InBiPBr (single layer), film height. Want 4.96 Å, within 0.01 Å. Will scan biaxial strain in its plane. MACE-MPA-0 calculations in MACE. Settings are limited to 0, +1, +2 and +4 %. Other values cannot be run.

First run at 0 %: 5.09 Å. The value from the first run was too high. That run was already at an end of the available settings. So the search moves to the one side left. Next is +2 %, with 4.96 Å. Close enough to 4.96 Å. Search done after two runs.